Among 12 crystals that contain arsenic, I searched for the one whose Young's modulus is 57 GPa, with a tolerance of 3 GPa. I calculated the Young's modulus for each candidate in turn using MACE-MPA-0 in MACE. From earlier calculations, I already knew the mean nearest-neighbour distance of each candidate. These values are listed here:

```
candidate              mean nearest-neighbour distance (Å)
Al2GaIn4As7 (R3m)                                     2.56
BiSbAsPO10 (P1)                                       1.74
Al4Sb2AsP (I-4)                                       2.47
TaNb4As5 (C2/m)                                       2.59
Al2GaIn3Sb3As3 (Pmm2)                                 2.61
BiSb2As5Te6 (Pm)                                      2.85
InAs (rock salt)                                      2.86
Cs2SiAsP (Ima2)                                       2.81
AlGa2As2N (Pm)                                        2.20
Ga4Sb2AsP (Cm)                                        2.48
AlB2Sb2As (P3m1)                                      2.24
AlIn2SbAs2 (I-4m2)                                    2.63
```

My choice was guided by a trend in earlier results for crystals that contain arsenic: those with a larger mean nearest-neighbour distance mostly have a lower Young's modulus.

The search started with BiSb2As5Te6, whose Young's modulus turned out to be 40 GPa. The value was too low. I therefore picked AlIn2SbAs2, with a smaller mean nearest-neighbour distance of 2.63 Å, and got 59 GPa. This crystal is the one I was looking for, so the search ended there.